Goal: the biaxial strain in the (001) plane where AlCl3 (C2/m)'s mean nearest-neighbour distance comes to 2.308 Å, within 0.002 Å. Calculations are done with revPBE+D3(BJ) in CP2K. Runs are possible only at -2, -1, 0, +1 and +2 %.

Start at 0 %. The result is 2.322 Å. At this point the value is too high. The next setting follows from a known fact: stretching a crystal usually moves its atoms apart. So we take -2 %. This gives 2.307 Å. The result is close enough to 2.308 Å. The search ends after two runs. Between the runs, the value would be exactly 2.308 Å at about -1.87 %.